We looked for the biaxial strain in the (10-10) plane at which ZnSiN2 (P3m1) has a mean nearest-neighbour distance of 1.7955 Å, to within 0.0005 Å, using PBE in VASP. Runs were only possible at -1, 0, +1 and +2 %.

A first run was made at 0 % and gave 1.7917 Å. Because stretching a crystal usually moves its atoms apart and the last result was too low, the next setting followed directly: +2 %. Its run gave 1.7967 Å. The target was bracketed by 0 % and +2 %. We ran +1 % next, between the two, and obtained 1.7942 Å. Neither +1 % nor +2 % gave a result within the tolerance, although 1.7955 Å lay between their results and no setting exists between them. The nearer one was +2 %, at 1.7967 Å. Interpolating linearly gave roughly +1.5 % for the target.